At which biaxial strain in the (0001) plane does the volume per atom of CuScO2 (P6_3/mmc) reach 12.36 Å³, to within 0.03 Å³? Calculations with PBEsol in Quantum ESPRESSO can answer that. The calculations can only be run at a fixed set of settings: -3, -2, -1 and 0 %.

The search opens at 0 %, with a result of 12.54 Å³. It is well established that stretching a crystal usually gives it more volume. Given that the current value is too high, −1 % is the natural next choice, and it yields 12.35 Å³. Close enough: the search is complete.